**Search for a maximum atomic spin moment target among crystals of space group P-4m2**

Problem: which of 11 crystals of space group P-4m2 has a maximum atomic spin moment of 2.90 μB within 0.10 μB? The maximum atomic spin moment is calculated one candidate at a time with PBE in VASP. The mean nearest-neighbour distance of each candidate is known from earlier calculations and is listed below.

```
candidate,mean nearest-neighbour distance (Å)
CdCo3O4,1.994
Co3Ni3Ru2,2.542
FeNi3PdPt3,2.601
La2MnRuSi2,2.669
Na2MnZnP2,2.645
HoGa3Cd2Co,2.716
La2MnCoSn2,2.864
Mn3CuN,2.058
Mn2Co3Ni3,2.484
RbGaCuN2,2.243
V3C2F,2.104
```

The choice is guided by earlier results for crystals of space group P-4m2, in which a larger mean nearest-neighbour distance was mostly accompanied by a larger maximum atomic spin moment. The first run, on Na2MnZnP2, yields 3.59 μB. The result exceeds the target. The next candidate has a smaller mean nearest-neighbour distance: Mn2Co3Ni3 (2.484 Å), giving 2.90 μB. The tolerance is met, and this crystal is the one looked for. The search took two runs.